### A crystal with the wanted surface energy among films with (100) faces that contain tungsten

Question: which of 12 films with (100) faces that contain tungsten has a surface energy of 2.850 J/m², within 0.070 J/m²? The surface energy is calculated for one candidate at a time, with PET-MAD-S 1.6 in UPET.

Known mean nearest-neighbour distance values for the candidates, from earlier calculations:

```
candidate	crystal structure	film	mean nearest-neighbour distance (Å)
WGe2(100)	I4/mmm	6.7 Å	2.616
RhW(100)	Pmma	6.6 Å	2.661
TiWO4(100)	Pmma	7.9 Å	1.852
TaWMoSi6(100)	Fmm2	6.8 Å	2.558
TaWO4(100)	Cmmm	14.0 Å	1.966
Ta2NbW5(100)	I4/mmm	6.8 Å	2.714
Nb2WMo2(100)	C2/m	6.5 Å	2.640
TaWN2(100)	Imm2	7.3 Å	2.117
ReW4(100)	C2/m	19.4 Å	2.649
TaWSi4(100)	C2/m	4.0 Å	2.513
NbWO4(100)	Cmmm	3.5 Å	1.941
Nb2W2Mo(100)	C2/m	19.7 Å	2.684
```

Guide for the choice: in earlier results for films with (100) faces that contain tungsten, mean nearest-neighbour distance and surface energy mostly rise together.

First candidate: Ta2NbW5(100), with a surface energy of 3.149 J/m². The result is above target. Next comes TaWMoSi6(100), whose mean nearest-neighbour distance is smaller at 2.558 Å, and it gives 2.208 J/m². Linear estimate: target at a mean nearest-neighbour distance near 2.664 Å. Of the remaining candidates, RhW(100) at 2.661 Å comes closest. Result: 2.856 J/m². That matches. Search done after three runs.